**Picking a crystal by shear modulus among crystals of three elements**

Task: among 9 crystals of three elements, find one with a shear modulus of 11.89 GPa, within 2.00 GPa. Each candidate is calculated separately with PBE in SIESTA 5.4.2.

From earlier calculations, the mean nearest-neighbour distance is already known for each candidate:

| candidate | structure | mean nearest-neighbour distance (Å) |
|---|---|---|
| KNa3I4 | Pm-3m | 3.34 |
| Cs4I3Br | Im-3m | 3.91 |
| KNaH2 | P4/mmm | 2.67 |
| CuPbO2 | P4/mmm | 2.17 |
| SrLi2Ga2 | I4/mmm | 2.74 |
| ZnCd2Te3 | I-4m2 | 2.79 |
| Al4As3P | I-42m | 2.44 |
| ZnGeN2 | R3m | 1.91 |
| NaLiS | P6_3/mmc | 2.60 |

The choice is guided by earlier results for crystals of three elements, where a lower shear modulus is mostly found together with a larger mean nearest-neighbour distance. We start with CuPbO2. Its shear modulus comes out as 48.05 GPa. Too high. A larger mean nearest-neighbour distance is needed, so KNa3I4 (3.34 Å) is next, giving 7.94 GPa. Since the result is too low, we pick a crystal with a smaller mean nearest-neighbour distance, namely ZnCd2Te3 (2.79 Å), and get 12.85 GPa. Here the search ends, since this is the crystal we wanted.